Candidates come from a set of 12 crystals that contain copper, and PET-OMat-S calculations in UPET 0.3.1 give the maximum zone-centre phonon frequency without LO shift of each in turn until one reaches 270 cm⁻¹, within 10 cm⁻¹.

We already know the mean atomic mass of each candidate. The values follow.

| candidate | structure | mean atomic mass (u) |
|---|---|---|
| CuAuPd2Sn2 | P-3m1 | 118.46 |
| MnCuTe2 | P4/mmm | 93.42 |
| Co3Ni2Cu2 | I4mm | 60.18 |
| CuO | P4_2/mmc | 39.77 |
| CoCu5Ag2 | P3m1 | 74.05 |
| CuIrMo2 | P4mm | 111.92 |
| AlIn2Cu3O6 | C2/m | 45.27 |
| TaAl6Cu2Mo2 | Cm | 60.17 |
| Ce4Cu2AgAu | Pmmm | 124.05 |
| Ti3Cu | Pm-3n | 51.79 |
| InCu6Sn | Fm-3m | 76.85 |
| Al2CuIr | P6_3mc | 77.43 |

Earlier results for crystals that contain copper show that those with a higher mean atomic mass mostly have a lower maximum zone-centre phonon frequency without LO shift. This guides the choice of the next candidate.

1. First, we calculate CoCu5Ag2 and obtain 245 cm⁻¹.
2. This is too low, so the next candidate has a lower mean atomic mass: Co3Ni2Cu2, at 60.18 u. It gives 271 cm⁻¹.

The search therefore ends with this crystal as the one sought.